The question is which strain along [001] under uniaxial stress brings the density of PbTiO3 (P4mm) to 7.806 g/cm³, within 0.007 g/cm³. Calculations with PBE+U in SIESTA 5.4.2 answer it. The available settings are limited to -1.5, -0.75, 0, +0.75 and +1.5 %.

The search begins at 0 %, with a result of 7.775 g/cm³. Stretching a crystal usually lowers its density. With the value too low, the next run uses −0.75 % and gives 7.810 g/cm³. The result lies within tolerance. Total: two runs. By interpolation, the value 7.806 g/cm³ is reached at about −0.664 %.